At which share of Re replaced by Ru does the lattice parameter c of Re (hcp) reach 4.50 Å, within 0.01 Å? Calculations with SevenNet-l3i5 in SevenNet answer this. Runs can be made at 0, 16.7, 66.7, 83.3 and 100 % only.

A first calculation at 100 % yields 4.31 Å.

A result that is too low at an extreme setting leaves settings on one side only. The search therefore continued with 66.7 %. This run gave 4.37 Å.

The target is still further on. The next run is made at 16.7 %. It gives 4.47 Å.

By a linear estimate, the target lies at about 2 %. The run is made at 0 %, the nearest possible setting. It yields 4.50 Å.

This is close enough to the target. The search took four runs in all.